### Dependence of the density of states near the Fermi level of CoNiGe2 (Pmn2_1) on thickness of a film with (010) faces

For CoNiGe2 (Pmn2_1), the thickness of a film with (010) faces is sought that gives a density of states near the Fermi level of 0.711 states/eV per atom, with a tolerance of 0.020 states/eV per atom. All runs use LDA in CP2K. The crystal structures had been relaxed beforehand with PBE. No setting other than 5.3, 10.7, 16 and 21.3 Å can be used in the runs.

The first run is made at 21.3 Å and gives 0.630 states/eV per atom. Since the result at the extreme setting was already too low, the search continues on the one remaining side with 10.7 Å, which gives 0.844 states/eV per atom. With the target lying between the results at 10.7 Å and 21.3 Å, a run at 16 Å follows, returning 0.699 states/eV per atom. This meets the target of 0.711 states/eV per atom within the tolerance, and the search stops here.